Which of 14 crystals of three elements has a maximum zone-centre phonon frequency without LO shift of 405.0 cm⁻¹, within 20.0 cm⁻¹? The maximum zone-centre phonon frequency without LO shift is calculated for one candidate at a time with MACE-MPA-0 in MACE. Before the search begins, the mean nearest-neighbour distance of each candidate is taken from earlier calculations and listed in the table that follows.

| candidate | structure | mean nearest-neighbour distance (Å) |
|---|---|---|
| Ca3SeO2 | I4/mmm | 2.4027 |
| La3Sb2S | P-3m1 | 3.1362 |
| BaTiSe3 | cubic perovskite | 2.7396 |
| HfNb3Se8 | Cmmm | 2.5638 |
| MnNi2Pt | Pmmm | 2.5780 |
| Zr2CrN3 | I4/mmm | 2.1469 |
| ZrCoSi2 | Pmn2_1 | 2.4280 |
| TiSnTe | P3m1 | 2.7776 |
| TiNbSi4 | I4/mmm | 2.5795 |
| MgZn3O4 | P-4m2 | 1.9988 |
| TaMnFe4 | P-6m2 | 2.4731 |
| Sr3SiSe | P3m1 | 3.1195 |
| TiNb2N3 | I4/mmm | 2.1165 |
| NbAl2Pt | I-4m2 | 2.7078 |

Among crystals of three elements, a larger mean nearest-neighbour distance has mostly gone with a lower maximum zone-centre phonon frequency without LO shift in earlier results. This trend guides the choice of candidates. The first calculation is for BaTiSe3. Its maximum zone-centre phonon frequency without LO shift comes out as 129.6 cm⁻¹. The last result falls short of the target, so TiNb2N3 is calculated next, with a smaller mean nearest-neighbour distance of 2.1165 Å. It gives 511.2 cm⁻¹. The last two results, joined by a straight line, meet the target at a mean nearest-neighbour distance of about 2.2899 Å. Of the remaining crystals, Ca3SeO2 (2.4027 Å) is closest. It gives 392.4 cm⁻¹. With this result inside the tolerance, the crystal is identified, and the workflow stops after three runs.